We are given 11 crystals that contain magnesium. We look for one whose minimum direct gap equals 1.7 eV to within 0.1 eV. Each candidate is calculated separately with PBEsol in Quantum ESPRESSO. The geometries used here come from an earlier relaxation with PBE. For all candidates, the mean atomic mass is known in advance. The values are as follows.

| candidate | mean atomic mass (u) |
|---|---|
| MgSiN2 (I-42d) | 20.1 |
| Mg3CdTe4 (P-43m) | 87.0 |
| CaMgAsI (Pmm2) | 66.6 |
| Mg3CdSe4 (P-43m) | 62.7 |
| Mg2HfGeO6 (R3) | 39.6 |
| MgGeO3 (C2/m) | 29.0 |
| MgCdS2 (R-3m) | 50.2 |
| Mg3Al2N4 (C2/c) | 20.3 |
| MgZnCdTe3 (P3m1) | 97.5 |
| MgZnCdS3 (P3m1) | 49.7 |
| MgZrAl2O6 (R32) | 26.5 |

Earlier results give us a guide for crystals that contain magnesium. In them, the mean atomic mass and the minimum direct gap mostly move in opposite directions. So a higher mean atomic mass points to a smaller minimum direct gap.

The first candidate is MgZnCdTe3. Its minimum direct gap comes out as 0.8 eV.

The result falls short of the target. The next candidate should have a lower mean atomic mass. We take CaMgAsI, whose mean atomic mass is 66.6 u, and obtain 1.3 eV.

The linear estimate gives a mean atomic mass of 41.9 u. The best match left is Mg2HfGeO6, at 39.6 u. The calculation gives 3.8 eV.

We draw a straight line through the last two results. It reaches the target near a mean atomic mass of 62.3 u. The closest candidate left is Mg3CdSe4 (62.7 u), which gives 1.8 eV.

The value matches the target within the tolerance. This crystal is the one sought, found after four runs.